Search over biaxial strain in the (001) plane for a specified volume per atom of HfPtSi (Pnma)

At what biaxial strain in the (001) plane does HfPtSi (Pnma) have a volume per atom of 16.007 Å³, within 0.020 Å³? This is determined by calculation, using r2SCAN in the unnamed code. The settings that can be calculated are 0, +0.5, +1 and +1.5 %. Values in between cannot be run.

A first calculation at +0.5 % yields 16.102 Å³. It is known that stretching a crystal usually gives it more volume. As the present value is too high, the next run uses 0 %, which returns 15.999 Å³. That is within tolerance. The required setting is 0 %, giving 15.999 Å³ against a target of 16.007 Å³, found in two runs. By interpolation between the runs, the value would be exactly 16.007 Å³ at roughly +0.039 %.